Choice of biaxial strain in the (11-20) plane for a required volume per atom in KNbO3 (R3m)

This memo tracks a search on KNbO3 (R3m). The biaxial strain in the (11-20) plane is varied until the volume per atom is 13.25 Å³ within 0.03 Å³. All runs use AM05 in SIESTA. Results can be obtained only for -2, -1, 0, +1 and +2 %.

The first run is at 0 %. It gives 12.90 Å³. Current result: too low. From physics, stretching a crystal usually gives it more volume. So the search moves to +1 %. Result: 13.07 Å³. The last two points, joined by a straight line, hit the target near +2.1 %. Next run: +2 %. Result: 13.26 Å³. The target was 13.25 Å³. This result is within the tolerance, so the search stops.